### Selecting from crystals of space group R3 a crystal of given minimum direct gap

Among 13 crystals of space group R3, we seek one whose minimum direct gap is 5.09 eV within 0.10 eV, calculating candidates one by one with PBE in Quantum ESPRESSO 7.5. The geometries used here are those obtained from an earlier relaxation with PBEsol.

The following table lists the known mean atomic mass of all candidates.

| candidate | mean atomic mass (u) |
|---|---|
| Na2TaNbO6 | 41.58 |
| La3ScO6 | 55.77 |
| LuGa2InO6 | 52.52 |
| YAl3O6 | 26.58 |
| LaAlFe2O6 | 37.36 |
| YAl2Ga5O12 | 34.17 |
| ZnCd5Te6 | 116.09 |
| NaLiNb2O6 | 31.17 |
| ZnCd5Se6 | 91.77 |
| ZnCd5S6 | 68.32 |
| GaIn2BiO6 | 60.43 |
| K2NbBiO6 | 47.61 |
| La2GaInO6 | 55.84 |

In earlier results for crystals of space group R3, the mean atomic masses and minimum direct gaps have mostly moved in opposite directions, a higher mean atomic mass usually meaning a smaller minimum direct gap. The selection follows this pattern. The calculation for ZnCd5Se6, the first candidate, yields 0.69 eV. Being too low, the result points towards a lower mean atomic mass. The choice falls on YAl3O6 (26.58 u), which gives 5.12 eV. The result agrees with the target of 5.09 eV to within the tolerance, so this crystal is the one required.